We ask at which pressure the density of Al2GaInSb4 (Pmm2) reaches 5.322 g/cm³, within 0.020 g/cm³, and answer this with PBEsol calculations in VASP. Runs are available at 0, 1, 2, 3 and 4 GPa and at no other settings.

Beginning at 0 GPa, we find 4.963 g/cm³.
The value so far is too low. Since pressure raises the density, the next run moved to 1 GPa, which gave 5.058 g/cm³.
From a straight line through the last pair of results, the target should be reached near 3.8 GPa. The nearest setting available to us is 4 GPa, and it yields 5.311 g/cm³.
That result lies within the tolerance, and no further runs were needed. The search took three runs in total.